Finding the right thickness of a film with (110) faces for the ionisation energy of InAs (zinc blende)

The aim was an ionisation energy of 5.077 eV for InAs (zinc blende), within 0.003 eV, by adjusting the thickness of a film with (110) faces. All runs were LDA calculations in GPAW. The calculations can only be run at 4.3, 6.4, 8.5 and 10.7 Å.

I started at 10.7 Å, which gave 5.030 eV.

The opening run took the setting at one limit of the range and fell short. Every remaining candidate therefore lay on one side, and 8.5 Å came next, giving 5.078 eV.

That falls within the tolerance, so no further runs were needed.